Which of these 13 crystals of space group Fd-3m reaches an elastic constant C12 of 106 GPa, to within 4 GPa? To find out, we run MACE-MPA-0 calculations in MACE, one crystal after another.

Each candidate's mean nearest-neighbour distance is known from previous calculations and is listed below.

| candidate | mean nearest-neighbour distance (Å) |
|---|---|
| Hg2Ir2O7 | 2.05 |
| In3Te4 | 2.92 |
| KFe2S6 | 2.37 |
| Sc2Ti2O7 | 2.00 |
| MgNiO2 | 2.13 |
| NaTe2O6 | 2.13 |
| AuO2 | 2.13 |
| Lu2Hf2O7 | 2.12 |
| Sc2Sn2O7 | 2.10 |
| SnS2 | 2.59 |
| Lu2Ti2O7 | 2.02 |
| RbOs2Se6 | 2.61 |
| Lu2Zr2O7 | 2.14 |

The search draws on a trend seen in earlier results for crystals of space group Fd-3m: a larger mean nearest-neighbour distance mostly comes with a lower elastic constant C12.

1. Our first calculation is for SnS2, with a result of 29 GPa.
2. Since we fell short, the next choice is Sc2Ti2O7, with a smaller mean nearest-neighbour distance of 2.00 Å. Its result is 104 GPa.

That matches 106 GPa within the tolerance, so this crystal is the one, found after two runs.